We want to know the volume per atom at which Zn (fcc) has a pressure of -7.9 GPa, to within 0.4 GPa. The runs below were done with r2SCANh+D4 in the unnamed code. Results can be looked up for the settings 14.259, 15.473, 15.776 and 16.08 Å³, but not for any intermediate setting.

At 15.473 Å³, the first run gives -5.9 GPa. We know that a smaller volume means a higher pressure. With the value too high, the next run uses 16.08 Å³ and gives -7.9 GPa. With this result the target of -7.9 GPa is met, and the search ends.